For MnNiCl4 (Cmmm), the shear strain between [001] and [010] was sought at which the mean nearest-neighbour distance equalled 2.429 Å to within 0.001 Å. The runs used PET-OMat-S in UPET. Calculations could be carried out only at 0, +0.75, +1.5 and +2.25 %.

At +2.25 %, the first run gave 2.422 Å.

A value that was too low came from the first run, which had used the setting at the end of the range. The search therefore continued with +1.5 % on the only side left, and this run gave 2.425 Å.

The last two runs, joined by a straight line, pointed to about +0.50 %. At +0.75 %, the closest available setting, the result was 2.429 Å.

The tolerance was met at this point, and the search ended.